## Selecting from crystals of two elements by band gap

Using PBEsol+D3(BJ) in PySCF, we calculate the band gap of 11 crystals of two elements one after the other until one reaches 1.61 eV within 0.09 eV. Before these calculations, we relax the crystal structures with PBEsol. The table below gives the known mean atomic mass of each candidate.

```
candidate    structure  mean atomic mass (u)
CsCl         rock salt                 84.18
CaH2              Pnma                 14.03
BaH2              Pnma                 46.45
ZnSe          wurtzite                 72.18
CdSe       zinc blende                 95.69
In2Te3            P6_1                122.49
In2S3             P6_1                 65.16
In2Se3            P6_1                 93.31
Li3N            P6/mmm                  8.71
GaP        zinc blende                 50.35
ZnS        zinc blende                 48.72
```

The choice of the next candidate follows a trend seen in earlier results for crystals of two elements: a higher mean atomic mass mostly comes with a smaller band gap. A first calculation, for In2Te3, returns 0.74 eV. We are below the target and move to CdSe, whose mean atomic mass of 95.69 u is lower. This gives 0.44 eV. Here CdSe departs from the expected trend and moves away from the target, so more than the mean atomic mass matters. The search continues. Since the result falls short of the target, the next candidate has a lower mean atomic mass. We take In2S3 (65.16 u) and find 1.61 eV. Here the result agrees with the target of 1.61 eV, which identifies this crystal as the one sought.